This section asks which of 9 films with (001) faces reaches an ionisation energy of 5.97 eV, to within 0.09 eV. Candidates are calculated one by one with r2SCAN+rVV10 in VASP 6.6.1. Before these calculations, all structures were relaxed with r2SCAN. The candidates are listed below together with their band gap. Each value is taken from earlier calculations.

| candidate | crystal structure | film | band gap (eV) |
|---|---|---|---|
| HfSnO4(001) | P2_1/c | 10.7 Å | 3.00 |
| ScNbO4(001) | P2/c | 10.1 Å | 3.46 |
| HfMoN2O2(001) | C2/m | 13.0 Å | 1.47 |
| AgCl(001) | rock salt | 5.4 Å | 1.84 |
| TiO2(001) | rutile | 7.4 Å | 1.89 |
| Si(001) | diamond | 8.2 Å, H-capped | 1.69 |
| RuTe2(001) | Pa-3 | 12.8 Å | 0.53 |
| CsReO4(001) | I4_1/amd | 14.7 Å | 4.50 |
| CaMoO4(001) | I4_1/a | 5.7 Å | 4.04 |

Earlier results for films with (001) faces point to a relation between band gap and ionisation energy. A larger band gap mostly comes with a higher ionisation energy. The search is guided by this relation.

1. CsReO4(001) is calculated first. The result is 7.69 eV.
2. The result is above the target. The next candidate, AgCl(001), has a smaller band gap of 1.84 eV and gives 6.02 eV.

This crystal is therefore the one that was sought.